## Screening crystals that contain zinc for a target band gap

This search looks for a crystal with a band gap of 0.53 eV, within 0.10 eV, among 9 crystals that contain zinc. Each candidate in turn gets an LDA calculation in CP2K 2026.2. The crystal structures come from a prior relaxation with PBE. The mean atomic mass of each candidate is already known and appears in the table below.

```
candidate         mean atomic mass (u)
Zn4CdGeO6 (Cm)                      45
MgZnF4 (P-42_1m)                    28
ZnO (P6_3mc)                        41
ZnF2 (rutile)                       34
Zn6Te5S (Cm)                        89
ZnHg4S5 (R3m)                      103
ZnSO4 (Pnma)                        27
ZnCd2Te2S (P3m1)                    96
Zn3Cu3P4 (P-43m)                    51
```

For crystals that contain zinc, earlier results indicate that the mean atomic mass and the band gap mostly move in opposite directions. The search therefore picks candidates by their mean atomic mass.

We start with ZnHg4S5, which gives 0.00 eV. Since the value is too low, the next choice is ZnCd2Te2S, with a lower mean atomic mass of 96 u. The calculation returns 0.00 eV. This is too low, so the next candidate has a lower mean atomic mass: Zn6Te5S, at 89 u. It gives 0.62 eV. Zn6Te5S meets the target with 0.62 eV, after three runs.